## Controlling the volume per atom of Ba2HfTiO6 (Fm-3m) with the pressure

For Ba2HfTiO6 (Fm-3m), we look for the pressure that brings the volume per atom to 13.70 Å³, allowing a tolerance of 0.04 Å³. Each run is a PBE calculation in CP2K. For this question, results are available only for 0, 3, 6 and 12 GPa.

Our starting point is 0 GPa. There the result is 13.94 Å³. We know that pressure lowers the volume per atom. With the current value too high, this points to 3 GPa as the next setting, and the run there gives 13.69 Å³. Since this falls within the tolerance, the search ends after two runs.